The aim was to find the biaxial strain in the (010) plane for which the density of LaAuO2 (Pnnm) equals 9.16 g/cm³ to within 0.01 g/cm³. To this end, PBEsol calculations were run with Quantum ESPRESSO. Calculations can be performed only at the following settings: 0, +0.5, +1 and +1.5 %.

The starting point was 0 %, for which 9.22 g/cm³ was found. A value that is too high has been obtained up to this point. Since stretching a crystal usually lowers its density, the setting +0.5 % is selected next, and the result is 9.16 g/cm³. This lies within the tolerance, and the search is ended.